At what strain along [010] under uniaxial stress does the density of WMo2S6 (Cm) reach 6.035 g/cm³, within 0.005 g/cm³? Calculations with PBE+D3(BJ) in GPAW 26.7.0 are used to answer this. Calculations are available only at -1.5, -0.75, 0, +0.75 and +1.5 %.

A first calculation at 0 % gives 6.083 g/cm³. So far the value is too high. The next setting, +1.5 %, is chosen on the side indicated by the fact that stretching a crystal usually lowers its density, and it gives 6.033 g/cm³. The target value 6.035 g/cm³ is reached within the tolerance, which ends the search.